For Si3Ge3N8 (C2), the share of Si replaced by Sn is sought at which the lattice parameter a equals 10.017 Å within 0.030 Å. The search uses PET-MAD-S 1.6 as implemented in UPET. Calculations can be run only at the following settings: 0, 33.3, 66.7 and 100 %.

The first run, at 33.3 %, gives 9.677 Å. Since the result falls short of the target and one run alone cannot indicate the direction, a second run at 0 % is made. This gives 9.345 Å. Fitting a straight line to the last two results puts the target at roughly 67 %. The closest setting that can be used is 66.7 %, and it gives 9.951 Å. The last step went the right way but not far enough, so the next run is at 100 %, further on. It gives 10.035 Å. This is within tolerance of the target, so the search ends here. Interpolation between the results puts the setting for exactly 10.017 Å at approximately 92.9 %.

The following table sets out all of the runs above, in the order in which they were performed.

| share replaced (%) | a (Å) |
|---|---|
| 33.3 | 9.677 |
| 0 | 9.345 |
| 66.7 | 9.951 |
| 100 | 10.035 |